Selecting a crystal by maximum zone-centre phonon frequency without LO shift from crystals that contain indium

Among 12 crystals that contain indium, one with a maximum zone-centre phonon frequency without LO shift of 727 cm⁻¹, within 20 cm⁻¹, was sought by calculating candidates in sequence with UPET and PET-MAD-S 1.6.

I list below the bulk modulus of the candidates, as known from earlier calculations.

| candidate | bulk modulus (GPa) |
|---|---|
| GaInSb2 (R-3m) | 53 |
| AlIn2Sb2N (I-4m2) | 65 |
| YAl3In4N8 (Cm) | 155 |
| Al2GaIn3As3N3 (Cm) | 91 |
| InBiN2 (P4/mmm) | 151 |
| InN (wurtzite) | 139 |
| Ga2InAsN2 (Cm) | 118 |
| GaIn5Sb3As3 (Cm) | 49 |
| InAu3Bi4 (P-3m1) | 63 |
| In5SbAs3P (R3m) | 54 |
| GaIn2S3 (Immm) | 47 |
| InBAsP (P3m1) | 83 |

For crystals that contain indium, earlier results indicate that the maximum zone-centre phonon frequency without LO shift is mostly higher where the bulk modulus is higher. I chose the candidates accordingly.

1. I began with InBiN2, which gave 233 cm⁻¹.
2. The value was too low. YAl3In4N8 has a higher bulk modulus (155 GPa) and gave 740 cm⁻¹.

Its value matches the target of 727 cm⁻¹ within the tolerance, so this is the crystal I was looking for.